The search determines the pressure at which the mean nearest-neighbour distance of NbSi4Ge2C3 (P3m1) reaches 2.053 Å to within 0.004 Å, using SevenNet-l3i5 calculations in SevenNet 0.13.0. Values exist only at 0, 3, 6, 9 and 12 GPa, with no intermediate settings.

The first run, at 0 GPa, gives 2.118 Å.

The result is too high, and because pressure usually brings the atoms closer together, the correction points toward 3 GPa. The run there gives 2.095 Å.

A straight line through the last two runs reaches the target at about 8.5 GPa, and the nearest available setting, 9 GPa, gives 2.053 Å.

As this lies within the tolerance, no further runs are needed. The search took three runs.